Using PBE in VASP 6.6.1, I searched for the pressure at which the volume per atom of AlIn2Cu3O6 (C2/m) equals 12.403 Å³, within a tolerance of 0.050 Å³. As it stands, we can compute results at 0, 3, 6 and 12 GPa and at no other settings.

I began at 0 GPa, which gave 12.930 Å³. It is known that pressure lowers the volume per atom. As the value was too high, the next run used 3 GPa, and the result was 12.637 Å³. A linear estimate based on the last two runs gives about 5.4 GPa, so I took the nearest available setting, 6 GPa. It gave 12.374 Å³. With this result the target is met within the tolerance, after three runs.